**Required pressure for a given density of AlGa6SbAs6 (Cm)**

This memo records a search for the pressure at which AlGa6SbAs6 (Cm) reaches a density of 5.11 g/cm³, give or take 0.02 g/cm³. All runs use GFN1-xTB in tblite 0.8.0. The settings open to me are 0, 1, 2 and 4 GPa. Nothing in between can be run.

At 0 GPa the result is 4.95 g/cm³.

Status: the value is too low. From physics, pressure raises the density. I therefore ran 2 GPa next, which returned 5.11 g/cm³.

The result is within tolerance of the target, so no further runs are needed. Total: two runs.